# Strain along [111] under uniaxial stress required for a target mean nearest-neighbour distance in ZrN (rock salt)

To find at which strain along [111] under uniaxial stress the mean nearest-neighbour distance of ZrN (rock salt) comes to 2.2804 Å, within 0.0007 Å, we ran calculations with PBEsol in Quantum ESPRESSO 7.5. Runs are possible at 0, +1, +2 and +3 % and at no other setting.

The search begins at +2 %. The result is 2.2823 Å.

The value so far is too high. Since stretching a crystal usually moves its atoms apart, the next run moves to +1 %, which gives 2.2789 Å. Since +1 % and +2 % are adjacent settings and their results enclose 2.2804 Å without meeting the tolerance, no setting satisfies the search. The nearest result, 2.2789 Å, belongs to +1 %. Linear interpolation between the two results suggests about +1.4 % for 2.2804 Å.